We calculate the volume per atom of Ag2AuSn3 (Fmm2) with PET-OMAD-S in UPET at several values of the strain along [100] under uniaxial stress, and stop when it reaches 21.02 Å³ within 0.01 Å³. We restrict the search to -3, -2, -1 and 0 %, since the setup allows runs at these settings only.

At 0 %, the first calculation yields 21.17 Å³.

The last run leaves the value too high. It is known that stretching a crystal usually gives it more volume. Accordingly, the next run takes -2 %, giving 21.07 Å³.

By a linear estimate, the target lies at about -3.0 %. The run at -3 %, the nearest available setting, gives 21.03 Å³.

This lies within the tolerance, and the search closes after three runs.